### Search over biaxial strain in the (001) plane for a target volume per atom of CaMg2CdSe4 (Cm)

Calculations with PBEsol, performed in VASP, were used to establish at which biaxial strain in the (001) plane the volume per atom of CaMg2CdSe4 (Cm) came to 28.991 Å³ within a tolerance of 0.030 Å³. Runs were possible only at the following settings: 0, +1, +2 and +3 %.

The search began at 0 %, where the result was 28.618 Å³. The current value was too low, and because stretching a crystal usually gives it more volume, the search turned to the side this implied. At +1 % the result was 28.822 Å³.

A straight line through the last two results reached the target at about +1.8 %. The nearest available setting was +2 %, which gave 28.996 Å³. The value was within the tolerance, so the search concluded after three runs.